This search looks for the strain along [100] under uniaxial stress that brings the mean nearest-neighbour distance of TiSi2 (Fddd) to 2.5211 Å, to within 0.0006 Å, using PET-OMAD-S in UPET. Runs are available at -2.4, -1.2, 0, +1.2 and +2.4 % and at no other settings.

The search begins at 0 %, where the result is 2.5239 Å. So far the result is too high. Physics offers a guide here: stretching a crystal usually moves its atoms apart. Following that hint, the next run uses -2.4 % and yields 2.5186 Å. A linear estimate from the last two runs points to roughly -1.3 %, so the next run uses the nearest available setting, -1.2 %, and yields 2.5210 Å. That falls inside the tolerance, which brings the search to a close.